Among 11 crystals of space group C2, the workflow seeks one with a minimum direct gap within 0.20 eV of 4.70 eV, calculating the minimum direct gap with PBE in GPAW for one candidate at a time. The structures were relaxed beforehand with PBEsol.

The following table gives the mean atomic mass of every candidate, known in advance.

| candidate | mean atomic mass (u) |
|---|---|
| Si3SnO8 | 28 |
| ZnIn2Te2Se2 | 101 |
| Zr3Si3N8 | 34 |
| Si3GeO8 | 24 |
| Ge3CO8 | 30 |
| Si3PbO8 | 35 |
| Sn2Se3S | 84 |
| AlIn4As3P2 | 77 |
| Cu3PSe2S2 | 55 |
| V2ZnCdS7 | 46 |
| LaLuSi2O7 | 44 |

For crystals of space group C2, the minimum direct gap is mostly smaller where the mean atomic mass is higher, according to earlier results. The next candidate is chosen on this basis.

The search starts with ZnIn2Te2Se2, whose minimum direct gap comes out as 0.69 eV.

To raise the result, LaLuSi2O7 is tried, with a lower mean atomic mass of 44 u. It gives 4.82 eV.

This crystal is the match, found after two runs.